Problem: determine the strain along [0001] under uniaxial stress that gives GaAlN2 (P3m1) a transverse strain of 0.22 % ± 0.05 %. Method: PBEsol, as run in VASP. The setting can take only the values -2.4, -1.2, +1.2 and +2.4 %, and each run uses one of these.

Starting at +2.4 %, the calculation gives -0.43 %. So far the value is too low. It is known that a crystal that is stretched in one direction usually shrinks across it. The search therefore moves to +1.2 %, with the result -0.23 %. A linear estimate gives about -1.5 %. The next run uses the nearest available setting, -1.2 %, and yields 0.25 %. This is within the tolerance, so the search ends.